The task is to find, among 10 crystals that contain arsenic, one whose minimum direct gap is 2.049 eV, within 0.040 eV. I calculate candidates one by one with LAK in VASP. The structures come from an earlier relaxation with PBEsol, not with the method used here. Here is the known mean atomic mass of every candidate.

```
candidate           mean atomic mass (u)
Ca6As3P (R-3m)                     49.62
AlIn6As2P5 (R3m)                   72.90
SrCd2As2 (P-3m1)                   92.46
AlBAs2 (R3m)                       46.91
TaAsO4 (Cmmm)                      53.31
NaMgAs (P4/nmm)                    40.74
AlInAs2 (P-4m2)                    72.91
BAs (zinc blende)                  42.87
Ga5Sb2As2P (R3m)                   77.30
Cs2AuAsCl6 (Fm-3m)                 75.04
```

Among crystals that contain arsenic, a higher mean atomic mass mostly goes with a smaller minimum direct gap, according to earlier results. That guides which candidate I try.

I start with AlBAs2, which gives 1.112 eV.

Since the result lies below the target, I pick NaMgAs, whose mean atomic mass is lower at 40.74 u. It gives 2.049 eV.

This lies within the tolerance, so the search ends with this crystal after two runs.